### How the pressure controls the lattice parameter a of CdPbSe2 (P4mm)

The question here is at which pressure the lattice parameter a of CdPbSe2 (P4mm) reaches 5.3679 Å, within 0.0070 Å, and we answer it with rVV10 calculations in the unnamed plane-wave code. Keep in mind, though, that runs are possible at 0, 1, 2 and 4 GPa and nowhere in between.

We start at 2 GPa, which gives 5.2971 Å. What we have so far is too low. Physics helps here: pressure usually shortens the lattice parameters. Following that, the next setting is 1 GPa, and it gives 5.3304 Å. The linear estimate from the last two runs is about -0.1 GPa. We take 0 GPa, as close as we can get, which gives 5.3652 Å. That is close enough, and with three runs made the search is finished.